The task is to pick from 10 crystals of space group Pmm2 that contain palladium one whose mean nearest-neighbour distance is 2.509 Å, to within 0.020 Å. I run PET-OMAD-S calculations in UPET 0.3.1 for one candidate after another. The mean atomic mass of each candidate is already known and listed below.

```
candidate   mean atomic mass (u)
CuPd2AsP                    76.5
Hg7Pd                      188.8
CoPdSbAs                    90.5
PdPtS2                      91.4
Pd3AsP                      85.0
Cu7Pd                       68.9
In4Ni6AgPd                  85.5
Cd7Pd                      111.7
Ag5PdSn2                   110.4
Ag7Pd                      107.7
```

I choose using a trend from earlier results for crystals of space group Pmm2 that contain palladium: where the mean atomic mass is higher, the mean nearest-neighbour distance is mostly larger as well.

The first candidate is Cd7Pd. Its mean nearest-neighbour distance is 2.914 Å. The result is above the target. Next I try Cu7Pd, whose mean atomic mass is lower (68.9 u), and obtain 2.506 Å. This crystal meets the requirement, and the search ends.